**Biaxial strain in the (001) plane and the band gap of SrHfO3 (I4/mcm)**

For SrHfO3 (I4/mcm), the aim is a band gap of 5.76 eV within 0.01 eV, reached by varying the biaxial strain in the (001) plane. The runs use HSE06@PBE in GPAW. The crystal structures were relaxed beforehand with PBE. Runs can be carried out at 0, +1.5, +3 and +4.5 %, and at no other setting.

At 0 %, the initial run gives 5.84 eV.

The value from the first run, made at the end of the available range, is too high. The search accordingly moves to the settings that remain on one side, beginning with +1.5 %, which gives 5.76 eV.

The target of 5.76 eV is thereby met within the tolerance, and the search ends after two runs.